Which of the crystals that contain calcium has the target formation energy?

Among 13 crystals that contain calcium, we want one whose formation energy comes to -3.2750 eV/atom, within 0.1000 eV/atom. Calculations run one candidate at a time with PBEsol in Quantum ESPRESSO 7.5. Earlier calculations give the mean nearest-neighbour distance of each candidate, listed below.

| candidate | structure | mean nearest-neighbour distance (Å) |
|---|---|---|
| CaMg2Sb2 | P-3m1 | 2.916 |
| Sr2CaMgCu4P4 | C2/m | 2.526 |
| CaLi2PbO4 | I-42m | 2.035 |
| Ca4GaSb | R-3m | 3.071 |
| Ca4TeSe3 | Pm-3m | 2.994 |
| CaAg5 | P6/mmm | 2.838 |
| CaHfSnPbO6 | F-43m | 2.201 |
| SrCaTi2O6 | Amm2 | 2.006 |
| SrCaRu2O6 | Amm2 | 2.063 |
| Ca2N | R-3m | 2.401 |
| Ca2ZrO4 | I4/mmm | 2.081 |
| BaCaRuO4 | I4mm | 2.116 |
| Ca2PbO4 | I4/mmm | 2.108 |

To pick the next candidate, it helps that in earlier results for crystals that contain calcium, those with a larger mean nearest-neighbour distance mostly had a higher formation energy.

First up is Ca4TeSe3, with a formation energy of -1.9136 eV/atom. The value lies above the target, and Ca2N, whose mean nearest-neighbour distance of 2.401 Å is smaller, is tried next. The result is -0.8643 eV/atom. With Ca2N, the result went the wrong way despite the rule of thumb. The mean nearest-neighbour distance is not the whole story, but we continue. Being too high, this points towards a smaller mean nearest-neighbour distance. The candidate SrCaTi2O6, with a mean nearest-neighbour distance of 2.006 Å, gives -3.2421 eV/atom. The calculation for SrCaTi2O6 gives -3.2421 eV/atom and meets the target. The search took three runs.